# The ionisation energy of films that contain gallium and the search for a target value

To find the crystal among 13 films that contain gallium whose ionisation energy is 5.64 eV, within 0.06 eV, the candidates were calculated one by one with CP2K 2026.2 at the PBE+D3 level. For the structures, I used geometries that had been relaxed earlier with PBEsol.

The following table summarises the band gap of each candidate as known from earlier calculations.

\begin{tabular}{lrrr}
\hline
candidate & crystal structure & film & band gap (eV) \\
\hline
Al2GaN3(110) & – & 9 Å, Ga at the surface & 0.405 \\
GaAlSb2(100) & P-4m2 & 10.9 Å & 0.495 \\
Ga3In2As5(100) & C2 & 18.5 Å & 0.884 \\
GaIn2As3(100) & Imm2 & 8.4 Å & 0.979 \\
Li2Ga2Se3S(010) & Cm & 3.9 Å & 2.768 \\
GaP(110) & zinc blende & 21.1 Å & 1.062 \\
AlGaAsN(11-20) & R3m & 3.6 Å & 2.225 \\
LaGaO3(001) & Pnma & 11.0 Å & 2.544 \\
AlGa2As3(11-20) & P3m1 & 10.1 Å & 0.751 \\
Al2Ga3P5(11-20) & R3m & 7.7 Å & 1.282 \\
Ga2In3As2P3(11-20) & R3m & 4.1 Å & 1.725 \\
GaIn4As2P3(11-20) & R3m & 4.2 Å & 1.694 \\
GaAlN2(010) & Cm & 6.3 Å & 2.380 \\
\hline
\end{tabular}

Among films that contain gallium, previous results suggest that when the band gap is larger, the ionisation energy is mostly higher too, so this relation was used to select candidates.

1. I started with Al2GaN3(110), and its ionisation energy comes out as 4.57 eV.
2. The result is too low, which points to a larger band gap. The next candidate is therefore GaIn4As2P3(11-20), with a band gap of 1.694 eV, and it gives 5.31 eV.
3. From a linear estimate based on the last two results, the target lies at a band gap of about 2.269 eV. I therefore chose AlGaAsN(11-20), the nearest remaining candidate with 2.225 eV, which gives 5.65 eV.

This value is sufficiently close to the target, so this crystal is the one the search was aiming for.